## Searching crystals of space group P3m1 that contain tellurium for a chosen effective hole mass

Here the question is which of 10 crystals of space group P3m1 that contain tellurium reaches an effective hole mass of 0.30 mₑ, within 0.01 mₑ. The candidates are calculated with PBEsol in GPAW 26.7.0, one at a time. For each candidate, the minimum direct gap is known from earlier calculations:

| candidate | minimum direct gap (eV) |
|---|---|
| Zn3Te2S | 0.4 |
| MgBeHg2Te4 | 0.3 |
| MgCdHgTe3 | 0.4 |
| MgZnCdTe3 | 1.0 |
| ZnBeTe2 | 1.9 |
| MgZnCd4Te4Se2 | 0.5 |
| MgCdTe2 | 1.3 |
| Cd2Pb2Te3Se | 1.4 |
| Mg6Te5Se | 2.0 |
| Zn2CdHgTe4 | 0.3 |

Earlier results for crystals of space group P3m1 that contain tellurium show that those with a larger minimum direct gap mostly have a larger effective hole mass, and this guides the choice of candidates. Our first choice is MgZnCdTe3, and its effective hole mass turns out to be 0.23 mₑ. Below the target: a larger minimum direct gap is needed, and Cd2Pb2Te3Se, at 1.4 eV, gives 0.68 mₑ. Joining the last two results with a straight line points to a minimum direct gap near 1.1 eV. The closest remaining candidate is MgCdTe2, at 1.3 eV, which yields 0.30 mₑ. This crystal therefore meets the target, and the search stops after three runs.